### Finding the pressure that gives TaNbSiC (R3m) a chosen lattice parameter a

Which pressure gives TaNbSiC (R3m) a lattice parameter a of 3.17 Å, within 0.01 Å? This is found by calculation, with PET-OMat-S in UPET. The choice is restricted to 0, 2.5, 5 and 10 GPa.

Starting at 10 GPa, the value comes out at 3.14 Å. 5 GPa is tried next because the value so far is too low and pressure usually shortens the lattice parameters. The result is 3.17 Å. This is close enough, and the search ends.